### The biaxial strain in the (001) plane at which MgZnO2 (Cmmm) reaches the wanted density

We looked for the biaxial strain in the (001) plane that brings the density of MgZnO2 (Cmmm) to 4.13 g/cm³, with a tolerance of 0.01 g/cm³, using vdW-DF-cx+U in VASP. The runs were limited to -1.6, -0.8, 0, +0.8 and +1.6 %, so no other settings were available to us.

The run at 0 % comes out at 4.16 g/cm³. Our current value is too high. From physics we expect that stretching a crystal usually lowers its density. Following that, we chose +1.6 %, and it gave 4.09 g/cm³.

From a straight line through the last two runs we expect the target at about +0.69 %. The nearest setting is +0.8 %, giving 4.13 g/cm³. This meets the target of 4.13 g/cm³ within the tolerance, which ends the search.